This protocol describes a search for the pressure at which the lattice parameter a of SiSnPb2Sb4 (I-4) equals 8.096 Å within 0.009 Å. All runs use PBEsol in VASP. No settings other than 0, 1.5, 3 and 4.5 GPa can be used for a run.

We start at 0 GPa and obtain 8.280 Å. Known from physics: pressure usually shortens the lattice parameters. With the current value too high, the search moves to 1.5 GPa and obtains 8.212 Å. The last two runs, joined by a straight line, point to roughly 4.1 GPa. At 4.5 GPa, the nearest setting available, the result is 8.098 Å. This lies within the tolerance around the target of 8.096 Å, so the search ends after three runs.